For SiGe (P3m1), I want to know at which strain along [0001] under uniaxial stress the mean nearest-neighbour distance equals 2.423 Å to within 0.002 Å. I run VASP with PBE at a series of settings to find out. I have set up calculations at -2, -1, 0, +1 and +2 % only. Settings between these values are not possible.

I started at 0 %, which gives 2.406 Å. The value so far was too low. Since stretching a crystal usually moves its atoms apart, I moved to +1 %, on the side this points to, and obtained 2.415 Å. A straight line through the last two runs reaches the target at about +1.9 %. The nearest available setting is +2 %, which gives 2.423 Å. Since this is within the tolerance, no further runs were needed.